# Finding the strain along [0001] under uniaxial stress that gives Nb3AlPtMo3 (R3) a target density of states near the Fermi level

The question addressed here is what strain along [0001] under uniaxial stress gives Nb3AlPtMo3 (R3) a density of states near the Fermi level of 1.23 states/eV per atom, to within 0.01 states/eV per atom. Each step is a calculation with RPBE+SOC, carried out in GPAW. Before these calculations, all geometries had been optimised using PBE. The available settings are limited to -2, -1, 0, +1 and +2 %.

Run 1 is at 0 % and gives 1.19 states/eV per atom.

As the result falls short of the target and one run cannot indicate the way to go, a further calculation is done at +2 %, with a result of 1.23 states/eV per atom.

The value is accepted, being within the tolerance, and the search ends.